**Among crystals of space group I-4m2 that contain antimony, a crystal with the right maximum zone-centre phonon frequency without LO shift**

This search aims to find which of 11 crystals of space group I-4m2 that contain antimony reaches a maximum zone-centre phonon frequency without LO shift of 319.1 cm⁻¹, to within 10.0 cm⁻¹. The calculations use PBEsol in VASP 6.6.1, one crystal after another.

For every candidate, the bulk modulus is known from previous calculations, as the following table shows.

| candidate | bulk modulus (GPa) |
|---|---|
| Ga2CuSbS2 | 69 |
| In5SbAs2P2 | 56 |
| In2BSb3 | 54 |
| In3SbAs2 | 51 |
| Al2InSb3 | 50 |
| AlB2SbP2 | 110 |
| GaB2SbAs2 | 98 |
| Al2GaSb3 | 53 |
| Ga5SbP4 | 76 |
| Ga5SbAs2P2 | 70 |
| Ga3In2SbAs4 | 59 |

Among crystals of space group I-4m2 that contain antimony, the bulk modulus and the maximum zone-centre phonon frequency without LO shift tend to rise together in earlier results, so a higher bulk modulus points to a higher maximum zone-centre phonon frequency without LO shift. This helps decide where to look. To start with, In2BSb3 is calculated and gives 451.6 cm⁻¹. The value lies above the target. A lower bulk modulus is needed, and Al2InSb3, with 50 GPa, gives 322.2 cm⁻¹. This is within the tolerance of the target value, so this crystal is the answer.